The task is to find, among 9 crystals that contain sulfur, one whose minimum direct gap is 4.074 eV within 0.080 eV. The minimum direct gap comes from PBE0 calculations in VASP, run for one candidate at a time. All geometries come from an earlier relaxation with r2SCAN+D3(BJ). Here is the mean atomic mass for all candidates, which was known beforehand.

| candidate | mean atomic mass (u) |
|---|---|
| WMoSe2S2 (P-6m2) | 83.6 |
| MgTiS3 (P4mm) | 33.7 |
| P4S5 (P2_1/m) | 31.6 |
| Mo4Se7S (Pm) | 80.7 |
| As2S3 (P2_1/c) | 49.2 |
| ScInS3 (P3m1) | 51.2 |
| P2S3 (P2_1/c) | 31.6 |
| Ti2Sn3Se5S5 (Cm) | 67.1 |
| Bi2S3 (Pnnm) | 102.8 |

Among crystals that contain sulfur, a higher mean atomic mass has mostly gone with a smaller minimum direct gap in earlier results, so the next candidate is chosen accordingly.

First up is WMoSe2S2. Its minimum direct gap comes out at 1.668 eV. The result is below the target, so I moved to a crystal with a lower mean atomic mass, namely P4S5 at 31.6 u. It gives 4.046 eV. That matches the target within the tolerance, so the search stops with this crystal.